This section determines the pressure at which Ir (hcp) attains a minimum optical phonon frequency of 144 cm⁻¹, with a tolerance of 1 cm⁻¹. All runs use MEAM in LAMMPS. Runs are possible at 0, 5, 10, 15 and 20 GPa and at no other setting.

We begin at 15 GPa. The result is 151 cm⁻¹.

The result lies above the target. A single run cannot reveal the trend, so the next run is at 10 GPa. The value there is 149 cm⁻¹.

The last two runs define a straight line. It meets the target at roughly -2.5 GPa, so the next run is at 0 GPa. The value is 144 cm⁻¹.

This value is close enough to the target of 144 cm⁻¹. No further run is needed.